# Tuning the lattice parameter c of Zn (hcp) by pressure

The question for this entry: at which pressure does the lattice parameter c of Zn (hcp) reach 4.5466 Å, within 0.0070 Å? We answer it with vdW-DF-cx calculations in SIESTA 5.4.2. Only 0, 2, 4, 6 and 8 GPa are available as settings for a run.

At 0 GPa the result is 4.6665 Å.

Our last value was too high, and since pressure usually shortens the lattice parameters, we know where to look next. The run at 2 GPa gives 4.6553 Å.

The last step went the right way but not far enough, so we go further, to 4 GPa. It gives 4.6113 Å.

The value moved toward the target but did not reach it, so we push on to 8 GPa. The result is 4.5310 Å.

One run at 4 GPa and one at 8 GPa enclose the target, so we try 6 GPa between them. The result is 4.5487 Å.

That meets the target: at 6 GPa the result is 4.5487 Å, after five runs in total.

The table below collects every run mentioned so far, kept in the order it was carried out.

<table>
<tr><th>pressure (GPa)</th><th>c (Å)</th></tr>
<tr><td>0</td><td>4.6665</td></tr>
<tr><td>2</td><td>4.6553</td></tr>
<tr><td>4</td><td>4.6113</td></tr>
<tr><td>8</td><td>4.5310</td></tr>
<tr><td>6</td><td>4.5487</td></tr>
</table>